**Picking a crystal by its band gap among crystals that contain germanium**

So we have 13 crystals that contain germanium to pick from. Target band gap: 3.9 eV, tolerance 0.2 eV. Calculations are SCAN in GPAW, one crystal at a time. The structures weren't relaxed with the same method. That was done beforehand with r2SCAN.

What we know going in is the mean atomic mass of every candidate:

<table>
<tr><th>candidate</th><th>structure</th><th>mean atomic mass (u)</th></tr>
<tr><td>SiGeO4</td><td>I-4</td><td>27</td></tr>
<tr><td>Ge3SnO8</td><td>C2/m</td><td>39</td></tr>
<tr><td>BaGeO3</td><td>cubic perovskite</td><td>52</td></tr>
<tr><td>GeO2</td><td>P6_222</td><td>35</td></tr>
<tr><td>SiGe3N4O2</td><td>P1</td><td>33</td></tr>
<tr><td>W2Mo2Si5Ge3</td><td>Amm2</td><td>76</td></tr>
<tr><td>W3Si4Ge2</td><td>C2/m</td><td>90</td></tr>
<tr><td>Si3Ge</td><td>P3m1</td><td>39</td></tr>
<tr><td>NaBe2Ge2</td><td>P4/nmm</td><td>37</td></tr>
<tr><td>PtGe</td><td>wurtzite</td><td>134</td></tr>
<tr><td>SiGe2</td><td>Imm2</td><td>58</td></tr>
<tr><td>Si3Ge4Sn</td><td>Cc</td><td>62</td></tr>
<tr><td>Ta6WGe7</td><td>C2/m</td><td>127</td></tr>
</table>

Earlier results for crystals that contain germanium show a pattern. Those with a higher mean atomic mass mostly have a smaller band gap. We use that to pick the next candidate. Let's begin with W3Si4Ge2. We get 0.0 eV. The value is too low, so we move to a lower mean atomic mass. We take SiGeO4 (27 u) and get 5.5 eV. Above target. Next is SiGe2, whose mean atomic mass is higher, at 58 u. We get 0.7 eV. From the last two points, a straight line gives a mean atomic mass of roughly 37 u. NaBe2Ge2 is closest among the rest, at 37 u. We get 0.0 eV. The result for NaBe2Ge2 moved away from the target. That goes against the rule of thumb. So the mean atomic mass isn't all that counts. We keep going. Since we are below the target, we move to a lower mean atomic mass. SiGe3N4O2, at 33 u, gives 3.8 eV. Good. This is the crystal we wanted.